Target: a minimum direct gap of 2.84 eV (within 0.06 eV) for Zn4Te2SeS (P3m1). The thickness of a film with (11-20) faces is varied and each setting is calculated with PBEsol in Quantum ESPRESSO. Calculations are available only at 4.1, 6.1, 8.2 and 10.2 Å.

At 8.2 Å, the starting point, the result is 1.98 eV.

This is too low, and one run does not show which way to go, so a second run is made at 10.2 Å. It gives 1.69 eV.

The last step went the wrong way, so 6.1 Å, on the other side, is next. It gives 2.19 eV.

Continuing in the same direction, the run at 4.1 Å gives 2.83 eV.

With this run the target of 2.84 eV is reached within the tolerance, after four runs in all.